This search determines the biaxial strain in its plane that gives Bi2TeSe2 (single layer) a minimum direct gap of 1.816 eV within 0.009 eV. Each run is an r2SCAN calculation in GPAW. Geometries come from a prior relaxation with LDA. Results can be obtained for -1.6, -0.8, 0, +0.8 and +1.6 %, and for no setting in between or beyond.

At +0.8 %, the first calculation gives 1.675 eV. Too low so far. To find out which way to go, a second run is made at +1.6 %, with the result 1.628 eV. From a straight line through the two latest points, the target lies at about -1.60 %. At -1.6 %, the nearest setting, the result is 1.813 eV. This run is within the tolerance. No further settings are tried.